This section searches 11 crystals that contain aluminium for a formation energy of -1.468 eV/atom within 0.060 eV/atom. Each candidate is calculated in turn with PBEsol in ABINIT 10.8.3.

Earlier calculations give the mean nearest-neighbour distance of each candidate, as the following table lists.

\begin{tabular}{lr}
\hline
candidate & mean nearest-neighbour distance (Å) \\
\hline
Al3GaO6 (R3) & 1.872 \\
AlBSb2 (R3m) & 2.381 \\
AlGaSbAs (Pmm2) & 2.525 \\
Al3GaAsP3 (Amm2) & 2.377 \\
AlAg (R-3m) & 2.767 \\
Al3Sb2P (P3m1) & 2.513 \\
GaAlSb2 (P3m1) & 2.654 \\
ScAlN2 (P3m1) & 1.952 \\
AlRu2Mo (Heusler) & 2.623 \\
LuAl3 (Cu3Au type) & 2.927 \\
AlN (rock salt) & 2.022 \\
\hline
\end{tabular}

Among crystals that contain aluminium, a larger mean nearest-neighbour distance mostly goes with a higher formation energy, according to earlier results. The search uses this to pick the next candidate.

We calculate Al3GaAsP3 first and obtain -0.501 eV/atom. The value exceeds the target, so we move to AlN, whose mean nearest-neighbour distance of 2.022 Å is smaller. It gives -1.426 eV/atom. The value lies within the tolerance, so this is the crystal in question and no further candidates need checking.